# Screening crystals of space group Imm2 by band gap

Among 10 crystals of space group Imm2, the task is to find one with a band gap of 2.301 eV, within 0.070 eV. Candidates were run with TASK in VASP, one by one. The geometries used here come from an earlier relaxation with r2SCAN, not with the method that produced the tabulated values.

The candidates are listed below together with their mean atomic mass, which was already available.

```
candidate       mean atomic mass (u)
AlGaCu2O4                         36
Ga2InN3                           49
Ga2InSb3                         103
Cu2SnTe3                         105
Na2LiLu3Rh3Sb3                   104
ZnCdHgTe3                        127
Ga2S3                             47
ZnCdHgS3                          79
ZnCdHgSe3                        103
Ga2InP3                           58
```

For crystals of space group Imm2, previous calculations suggest a simple rule: where the mean atomic mass is higher, the band gap is mostly smaller. The next candidate is picked accordingly.

The first candidate is Ga2InSb3, whose band gap comes out at 0.462 eV.

That is too low, so a crystal with a lower mean atomic mass comes next: Ga2S3, with a mean atomic mass of 47 u. It gives 2.866 eV.

The last two results, joined by a straight line, suggest a mean atomic mass of about 60 u. The nearest candidate still available is Ga2InP3 at 58 u. It gives 2.325 eV.

That settles it. This crystal is the one looked for, after three runs in total.